## The density of crystals that contain oxygen: a search for a set value

Here we have 8 crystals that contain oxygen. We want one whose density is 4.1 g/cm³, give or take 0.2 g/cm³. The runs use PBE in the unnamed code, one candidate at a time. Each candidate's mean atomic mass is known in advance. It is listed below.

```
candidate        mean atomic mass (u)
Ir2O (I4_1/amd)                133.48
Bi3O (P4/mmm)                  160.73
Zr3SiO8 (P-43m)                 35.81
Al3O4 (R-3m)                    20.71
ScHf2O2 (P4mm)                  86.79
Mg3Zn2O3 (P3m1)                 31.46
WBO4 (P4/mmm)                   43.11
BiO (P6mm)                     112.49
```

Earlier results hold a useful hint for crystals that contain oxygen. Those with a higher mean atomic mass tend to have a higher density. So the mean atomic mass guides the search.

The first candidate is Zr3SiO8. Its density comes out as 5.5 g/cm³.

The result is too high. A crystal with a lower mean atomic mass should help. We choose Al3O4, at 20.71 u, and get 3.1 g/cm³.

A linear estimate through the two most recent results gives a mean atomic mass of about 27.00 u. Of the candidates still available, Mg3Zn2O3 lies nearest at 31.46 u, and its result is 4.5 g/cm³.

No crystal was found. The wanted mean atomic mass lies between 20.71 u and 31.46 u, judging by the results and the rule that guided the search. The untried candidates all fall outside this range. The closest was Mg3Zn2O3, with 4.5 g/cm³.